## Which of the crystals that contain boron has the band gap we need

I looked for one of 13 crystals that contain boron with a band gap of 2.98 eV within 0.10 eV, calculating the candidates one by one with PBE in ABINIT 10.8.3. The mean atomic mass of every candidate is already known and is listed below.

| candidate | mean atomic mass (u) |
|---|---|
| GaB5P6 (Cm) | 25.8 |
| InBN2 (P3m1) | 38.4 |
| AlB2AsP2 (P3m1) | 30.9 |
| Al2GaBP4 (Pm) | 32.3 |
| BaAl2B2O7 (R32) | 27.1 |
| Al2InBN4 (Cm) | 29.5 |
| InBP2 (P3m1) | 46.9 |
| FeB (Pnma) | 33.3 |
| Al5Ga2BN8 (P3m1) | 24.8 |
| Hf3NbB8 (P6/mmm) | 59.6 |
| InBSb2 (P3m1) | 92.3 |
| InBAs2 (P3m1) | 68.9 |
| ZrHf2B6 (R-3m) | 57.0 |

I chose candidates with one trend in mind: in earlier results for crystals that contain boron, those with a higher mean atomic mass tend to have a smaller band gap. The search began with InBN2, giving 0.80 eV. That is too low, so the next candidate had a lower mean atomic mass: Al5Ga2BN8, at 24.8 u. It gave 2.95 eV. This crystal fits the target, so no further candidates needed checking.